Share of Sn replaced by Si as a route to a target lattice parameter a in GeSn (Pmma)

The share of Sn replaced by Si is varied until the lattice parameter a of GeSn (Pmma) comes to 4.3743 Å, within 0.0200 Å. The runs use PBE in the unnamed plane-wave code. The search is limited to the settings 0, 25, 50, 75 and 100 %, since runs are possible there and nowhere else.

Starting at 50 %, the calculation gives 4.1859 Å.

Too low so far. To learn the direction, a second run is made at 25 %, giving 4.2844 Å.

Drawing a straight line through the last two results puts the target near 2 %. The next run is at 0 %, the nearest setting available, and gives 4.3686 Å.

This is within the tolerance. The search is complete.